We want to find the share of Pt replaced by Ni at which PtAs2 (Pa-3) has a density of states near the Fermi level of 0.190 states/eV per atom, allowing 0.008 states/eV per atom either way. Each run is a calculation with r2SCAN in VASP 6.6.1. Runs are available at 25, 50, 75 and 100 % and at no other settings.

We start at 100 % and get 0.236 states/eV per atom. The value from the first run, made at the end of the range, is too high. The remaining settings all lie on one side, so 50 % comes next. It yields 0.171 states/eV per atom. A straight line through the last two runs reaches the target at about 65 %. The nearest available setting is 75 %, which gives 0.212 states/eV per atom. No setting reaches the target within the tolerance. The target of 0.190 states/eV per atom lies between the results for the neighbouring settings 50 % and 75 %, but neither result is close enough. The closest is 50 %, with 0.171 states/eV per atom. A straight line between the two results reaches the target at about 62 %.